Which of 9 point defects in crystals that contain selenium has a change in volume per atom of -0.81 %, within 0.20 %? To answer this, the change in volume per atom was calculated one candidate at a time using PBE+D3(BJ) in VASP. From earlier calculations, the distance to the site's neighbours is available for every candidate, as shown in the following table.

| candidate | crystal structure | defect | mean distance to neighbours (Å) |
|---|---|---|---|
| NbWTeSe3 | P3m1 | In-doped, cell of 24 atoms | 2.9083 |
| NbMoSe4 | P-6m2 | Sb-doped, cell of 24 atoms | 2.9204 |
| WMo3Te4Se4 | P3m1 | Bi-doped, cell of 36 atoms | 2.8759 |
| Sb2Te2Se | C2/m | I-doped, cell of 30 atoms | 3.2723 |
| WMo3Se7S | P3m1 | I-doped, cell of 36 atoms | 2.7663 |
| Ta3NbSe8 | P-6m2 | 12.5% I | 2.8016 |
| WMoSe4 | P-3m1 | 25% Bi | 2.9207 |
| ZrHfSn2Se4S4 | C2/m | 25% N | 2.1092 |
| NbW2MoSe8 | Imm2 | 12.5% P | 2.4199 |

The choice of candidates was guided by earlier results for point defects in crystals that contain selenium, which show that those with a larger distance to the site's neighbours mostly have a larger change in volume per atom as well. I started with Ta3NbSe8 with 12.5% I, and its change in volume per atom comes out as 3.87 %. The value is above the target, so the search moves to a candidate with a smaller distance to the site's neighbours. This is ZrHfSn2Se4S4 with 25% N, whose distance to the site's neighbours is 2.1092 Å, and it gives -4.35 %. A linear estimate from the last two results places the target near a distance to the site's neighbours of 2.4074 Å. Among the candidates left, NbW2MoSe8 with 12.5% P is closest at 2.4199 Å, and its result is -2.23 %. From a linear estimate based on the last two results, the target lies at a distance to the site's neighbours of about 2.6280 Å. I therefore chose I-doped WMo3Se7S, the nearest remaining candidate with 2.7663 Å, which gives 0.96 %. This brings the search to an end without a result. The computed values and the rule behind the search point to a distance to the site's neighbours from 2.4199 Å to 2.7663 Å for the crystal we want, and the list of untried candidates contains nothing in that window. The closest we came was NbW2MoSe8 with 12.5% P, at -2.23 %.